Screening crystals of space group P2_1/c by density

Which of 11 crystals of space group P2_1/c has a density of 1.73 g/cm³, within 0.06 g/cm³? Density is calculated one candidate at a time with r2SCAN+D3(BJ) in the unnamed plane-wave code. Mean atomic mass is known for all candidates and listed here:

\begin{tabular}{lr}
\hline
candidate & mean atomic mass (u) \\
\hline
H3C4S & 10.39 \\
H2C4NO & 10.01 \\
CdH6C2 & 15.83 \\
H4CN2O & 7.51 \\
Na2Be2O3 & 16.00 \\
ZnH6C2 & 10.61 \\
HgH6C2 & 25.63 \\
H2C4SN & 12.02 \\
NbCl5 & 45.03 \\
H3C4S3N & 14.66 \\
H3C4O & 8.38 \\
\hline
\end{tabular}

Earlier results for crystals of space group P2_1/c show that those with a higher mean atomic mass mostly have a higher density. This guides the choice.

1. H3C4S first: 1.51 g/cm³.
2. The result is too low, so H2C4SN follows, its mean atomic mass higher at 12.02 u. Result 1.74 g/cm³.

This is the crystal sought, found after two runs.